Using PBEsol in VASP, candidates among 9 crystals of space group P2_1/c are calculated one by one until one has a minimum direct gap within 0.200 eV of 0.865 eV. For each candidate, earlier calculations provide the mean nearest-neighbour distance:

```
candidate,mean nearest-neighbour distance (Å)
Sn2P2O7,1.6403
PbS2O5,1.6561
MgAlPO5,1.6506
CuBO2,1.4894
La2CdSnO6,2.1461
LaTaO4,2.0296
LiBO2,1.4992
Ca2GeO4,1.9156
Ag2BiS3,2.4242
```

Guide for the choice: in earlier results for crystals of space group P2_1/c, the minimum direct gap is mostly smaller where the mean nearest-neighbour distance is larger.

Candidate one, Ca2GeO4, has a minimum direct gap of 3.968 eV. To bring the value down, Ag2BiS3 is taken next, since its mean nearest-neighbour distance is larger (2.4242 Å). The result is 0.414 eV. Below the target: a smaller mean nearest-neighbour distance is needed, and La2CdSnO6, at 2.1461 Å, gives 1.313 eV. Answer: none of the remaining candidates. To reach the target of 0.865 eV, the wanted crystal would need a mean nearest-neighbour distance from 2.1461 Å to 2.4242 Å, judging by the results so far and the rule used in the search. No untried candidate lies in that range. The nearest result came from La2CdSnO6, at 1.313 eV.